Objective: find the share of O replaced by N at which the lattice parameter c of AlGaO3 (Cm) reaches 5.7843 Å within 0.0020 Å. Each run is a PET-OMat-S calculation in UPET. Runs are available only at the following settings: 0, 5.56, 8.33 and 16.67 %.

Run 1, at 5.56 %: 5.7788 Å.

Since the value falls short of the target and a single point gives no slope, a run at 8.33 % follows. Result: 5.7839 Å.

This meets the target within the tolerance, which concludes the search.